Which of 13 films with (11-20) faces that contain silver has a surface energy of 1.410 J/m², within 0.010 J/m²? I calculate the surface energy one candidate at a time with EAM in LAMMPS. For each candidate, the mean nearest-neighbour distance is already known from earlier calculations:

```
candidate,crystal structure,film,mean nearest-neighbour distance (Å)
Ag3Au(11-20),R-3m,8.6 Å,2.7821
AgAu2Pd(11-20),P-6m2,5.8 Å,2.6978
Cu4Ag3Pt(11-20),R3m,5.4 Å,2.5691
CoCu2Ag(11-20),P-6m2,7.8 Å,2.5089
CoAg(11-20),R-3m,5.3 Å,2.5393
CoCuAg(11-20),P3m1,5.3 Å,2.4979
AlCu2Ag2(11-20),R3m,4.2 Å,2.6063
AlCuAg(11-20),P3m1,4.2 Å,2.6099
AlCoAg(11-20),P3m1,7.0 Å,2.5657
Ag(11-20),hcp,4.3 Å,2.7907
CuAg(11-20),P3m1,5.5 Å,2.5621
Ag6Au(11-20),R-3,7.6 Å,2.7875
Al5Ag2(11-20),R-3m,7.2 Å,2.7829
```

I rely on a trend from earlier results for films with (11-20) faces that contain silver: those whose mean nearest-neighbour distance is larger mostly have a surface energy that is lower.

I start with Ag6Au(11-20), which gives 1.111 J/m².

Too low. I pick AlCoAg(11-20), with a smaller mean nearest-neighbour distance of 2.5657 Å, and get 1.283 J/m².

That is too low, so I turn to a crystal with a smaller mean nearest-neighbour distance: CoCuAg(11-20), at 2.4979 Å. It gives 1.421 J/m².

A linear estimate places the target at about 2.5033 Å in mean nearest-neighbour distance. Among the remaining crystals, CoCu2Ag(11-20) (2.5089 Å) is nearest. Its result is 1.409 J/m².

This crystal fits the requirement. Search complete.